### The minimum direct gap of crystals that contain aluminium: looking for a match

Which of 12 crystals that contain aluminium has a minimum direct gap of 0.8 eV, within 0.1 eV? The minimum direct gap is calculated with PBEsol in FLEUR, one candidate at a time. The mean atomic mass is already known for each candidate and is listed in the following table.

```json
[
  {"candidate": "Al3InO6", "structure": "R3", "mean atomic mass (u)": 29.2},
  {"candidate": "LuAlO3", "structure": "P6_3/mmc", "mean atomic mass (u)": 50.0},
  {"candidate": "Al2GaAsP2", "structure": "I-4m2", "mean atomic mass (u)": 43.4},
  {"candidate": "Al2InSbP2", "structure": "I-4m2", "mean atomic mass (u)": 58.7},
  {"candidate": "AlGaIn2O6", "structure": "R3", "mean atomic mass (u)": 42.2},
  {"candidate": "AlIn3AsP3", "structure": "P3m1", "mean atomic mass (u)": 67.4},
  {"candidate": "Zn2Al3GaO8", "structure": "R-3m", "mean atomic mass (u)": 29.2},
  {"candidate": "Sc2AlBiO6", "structure": "R3", "mean atomic mass (u)": 42.2},
  {"candidate": "TaAlGe2O6", "structure": "Fm-3m", "mean atomic mass (u)": 44.9},
  {"candidate": "Al2GaSbP2", "structure": "I-4m2", "mean atomic mass (u)": 51.2},
  {"candidate": "Al3AsP2", "structure": "I-4m2", "mean atomic mass (u)": 36.3},
  {"candidate": "Al2InSbAs2", "structure": "I-4m2", "mean atomic mass (u)": 73.4}
]
```

Earlier results for crystals that contain aluminium show that those with a higher mean atomic mass mostly have a smaller minimum direct gap, and this guides the choice among the candidates.

The first calculation, for AlIn3AsP3, yields 0.6 eV.

The result falls short of the target, and the search turns to a lower mean atomic mass. The choice is Al2InSbP2, at 58.7 u, which yields 0.9 eV.

This crystal is therefore the one sought, and the search ends here.